**Among crystals that contain barium, one crystal with the wanted volume per atom**

The aim is to find, among 13 crystals that contain barium, one with a volume per atom of 24.58 Å³ within 0.80 Å³. Candidates are calculated one at a time with WC in GPAW. The table below gives the known mean atomic mass of every candidate.

| candidate | structure | mean atomic mass (u) |
|---|---|---|
| Ba3SnO4 | Amm2 | 74.3 |
| BaO | NiAs type | 76.7 |
| BaZrSnPbO6 | F-43m | 65.0 |
| BaSrF4 | P4/mmm | 50.2 |
| Ba2TaSnO6 | Fm-3m | 67.0 |
| BaGe2PbO6 | Fm-3m | 58.6 |
| BaSrTi2O6 | R3m | 41.7 |
| BaPbBi2 | P4/mmm | 190.6 |
| BaO2 | I4/mmm | 56.4 |
| BaLiPdH3 | P6_3/mmc | 42.3 |
| BaSrZr2O6 | Fm-3m | 50.3 |
| BaRh2As2 | I4/mmm | 98.6 |
| BaS | rock salt | 84.7 |

Within crystals that contain barium, earlier data show that crystals with a higher mean atomic mass mostly also have a larger volume per atom. This is used to direct the search.

First, Ba3SnO4 is calculated, giving 19.93 Å³. Since the result is too low, BaRh2As2 is chosen next for its higher mean atomic mass of 98.6 u. The result is 20.98 Å³. By a linear estimate from the last two results, the target corresponds to a mean atomic mass of about 181.9 u. The nearest remaining candidate is BaPbBi2, at 190.6 u. It gives 32.60 Å³. Status: no match. Wanted mean atomic mass: between 98.6 u and 190.6 u, as inferred from the results so far and the search rule. Untried candidates in that range: none. Closest result: BaRh2As2, 20.98 Å³.